The mean nearest-neighbour distance of Si6Ge3Sn2C (Cm) is to reach 2.2663 Å, within 0.0010 Å, by choice of the biaxial strain in the (001) plane. Runs use PET-MAD-S 1.6 in UPET. Runs are possible only at the following settings: -2.25, -1.5, -0.75 and 0 %.

First run at 0 %: 2.2838 Å. So far the result is too high, and because stretching a crystal usually moves its atoms apart, the search moves to -0.75 %: 2.2769 Å. The last two runs, joined by a straight line, put the target at about -1.90 %. The run at -2.25 %, nearest available, gives 2.2635 Å. The results at -2.25 % and -0.75 % bracket the target. At -1.5 %, between them, the result is 2.2702 Å. No setting meets the tolerance. The target of 2.2663 Å lies between the results for the neighbouring settings -2.25 % and -1.5 %, but neither is close enough. The closer is -2.25 %, with 2.2635 Å. A straight line between the two reaches the target at about -1.94 %.